**The pressure at which Co2NiIr (P4/mmm) reaches a given density**

Using PBE in VASP, we look for the pressure that gives Co2NiIr (P4/mmm) a density of 13.023 g/cm³, within 0.040 g/cm³. For this question the available settings are 0, 4, 8, 12 and 16 GPa, and the answer must be drawn from among them.

The first run, at 16 GPa, gives 13.659 g/cm³. The value so far is too high. Since pressure raises the density, the next setting lies on the side that corrects this, and it is 8 GPa. It gives 13.254 g/cm³. A linear estimate from the last two runs places the target near 3.4 GPa. We take the nearest available setting, 4 GPa, and obtain 13.040 g/cm³. This lies within the tolerance of the target, so the search ends after three runs.